Locating a target transverse speed of sound within elemental crystals

The search concerns which of 11 elemental crystals has a transverse speed of sound of 3.317 km/s to within 0.100 km/s. Candidates are evaluated one by one using MACE-MPA-0 in MACE. Values of the mean nearest-neighbour distance from earlier calculations are given below for all candidates.

| candidate | structure | mean nearest-neighbour distance (Å) |
|---|---|---|
| Cu | hcp | 2.570 |
| Ge | Pm-3m | 2.711 |
| Au | hcp | 2.937 |
| Mg | hcp | 3.175 |
| Fe | bcc | 2.491 |
| Rh | fcc | 2.715 |
| Si | Cmcm | 2.347 |
| C | Ia-3 | 1.458 |
| Hf | hcp | 3.132 |
| Pm | fcc | 3.656 |
| Pt | fcc | 2.812 |

In previous results for elemental crystals, the mean nearest-neighbour distance and the transverse speed of sound tend to move in opposite directions, so a larger mean nearest-neighbour distance is taken to indicate a lower transverse speed of sound when candidates are selected.

Calculation of the first candidate, Pm, gives 1.762 km/s.

A smaller mean nearest-neighbour distance is sought next because the value is too low, and Mg, with a mean nearest-neighbour distance of 3.175 Å, gives 3.256 km/s.

The target of 3.317 km/s is thus met by this crystal, and no further candidates were examined.